At which share of S replaced by Te does the entropy at 298 K of BaS (rock salt) come to 51 J/(K·mol of atoms), within 1 J/(K·mol of atoms)? This is determined from PET-OMAD-S calculations carried out in UPET 0.3.1. Only the settings 0, 25, 50 and 100 % are accessible to the calculations.

The initial run is made at 50 % and yields 48 J/(K·mol of atoms). This is below the target. To establish which way the value changes, a second run is made at 100 %, with the result 51 J/(K·mol of atoms). The result is within the tolerance, so the search is complete after two runs.